Finding a wanted maximum zone-centre phonon frequency without LO shift among crystals that contain gallium

Among 13 crystals that contain gallium, we look for a maximum zone-centre phonon frequency without LO shift of 450 cm⁻¹, with a tolerance of 10 cm⁻¹. The maximum zone-centre phonon frequency without LO shift is calculated with PET-MAD-S 1.6 in UPET 0.3.1, one crystal after another. Here are the mean nearest-neighbour distances of the candidates, from calculations done before.

```
candidate,mean nearest-neighbour distance (Å)
LiGaAg2 (Heusler),2.7294
TiGa6W (C2/m),2.6371
AlGa2In2As5 (R3m),2.5009
GaIn3Sb3N (Amm2),2.4100
AlGa3SbP3 (Pmm2),2.4132
Sc3GaC (Pm-3m),2.4127
GaCuTeS (R3m),2.3518
ZnGaHgAs2 (P2/m),2.6719
GaH2F (P4/mmm),1.7637
AlGaS3 (Cm),2.2919
GaP (wurtzite),2.3578
AlGaIn2Se4 (I-42m),2.5901
Al6GaAs7 (R3m),2.4579
```

The choice is guided by a trend seen in earlier results for crystals that contain gallium: a larger mean nearest-neighbour distance mostly means a lower maximum zone-centre phonon frequency without LO shift.

1. For AlGaIn2Se4, the first candidate, the maximum zone-centre phonon frequency without LO shift is 380 cm⁻¹.
2. This is too low, so we go to a crystal with a smaller mean nearest-neighbour distance: Al6GaAs7, whose mean nearest-neighbour distance is 2.4579 Å. It gives 387 cm⁻¹.
3. The result is below the target. Next is AlGa3SbP3, with a smaller mean nearest-neighbour distance of 2.4132 Å, which gives 431 cm⁻¹.
4. Since the value is too low, we move to GaIn3Sb3N, which has a smaller mean nearest-neighbour distance (2.4100 Å). The result is 456 cm⁻¹.

The search ends here, since this crystal is the one sought.